Locating a desired Debye temperature among crystals that contain oxygen

This search covered 12 crystals that contain oxygen and sought a Debye temperature of 318 K, within 10 K. Each candidate was calculated individually with PBEsol using the unnamed plane-wave code.

The table below gives the known mean atomic mass of each candidate.

| candidate | mean atomic mass (u) |
|---|---|
| MgZnGeSnO6 (R3) | 37.7 |
| NaLi3Cu4O4 (Imm2) | 30.2 |
| Ba3In2O6 (I4/mmm) | 67.1 |
| Ba2NbInO6 (P4/mmm) | 57.8 |
| ZrHfSiGeO8 (I-4) | 41.5 |
| CdPbO3 (R-3) | 73.5 |
| Sr2HfTiO6 (Amm2) | 49.8 |
| GaInO3 (R-3) | 46.5 |
| YBiSeO2 (Cmcm) | 81.8 |
| Ba3In2O5F2 (I4/mmm) | 63.3 |
| Cs2InCuO2 (C2/m) | 79.4 |
| Na3Y2ScO6 (C2/m) | 32.3 |

Previous results on crystals that contain oxygen showed the mean atomic mass and the Debye temperature mostly moving in opposite directions, those with a higher mean atomic mass having a lower Debye temperature. This guided the search.

For Cs2InCuO2, calculated first, the Debye temperature came out as 116 K. The value lay below the target, and the search moved to a lower mean atomic mass. The candidate Sr2HfTiO6, with a mean atomic mass of 49.8 u, gave 482 K. A linear estimate from the last two results indicated a mean atomic mass of about 63.1 u. The nearest remaining candidate, Ba3In2O5F2 (63.3 u), yielded 316 K. The result met the target of 318 K within the tolerance, and this crystal was taken as the one sought.